### Finding the pressure at which GaN (wurtzite) reaches a target band gap

The band gap of GaN (wurtzite) is to be brought to 3.28 eV, within 0.03 eV, by choosing the pressure. The calculations use GPAW 26.7.0 with HSE06@PBE. The geometries come from an earlier relaxation with PBEsol. Calculations can be done at 0, 4, 8 and 12 GPa and at no other setting.

The first run, at 0 GPa, gives 3.21 eV.

A value that is too low at the outermost setting leaves a single direction open. The search therefore continues with 4 GPa and obtains 3.37 eV. Since 0 GPa and 4 GPa are neighbours and their results bracket 3.28 eV without either falling within the tolerance, the search stops here. Of the two, 0 GPa is closer, at 3.21 eV, and a straight line between them meets the target at about 1.7 GPa.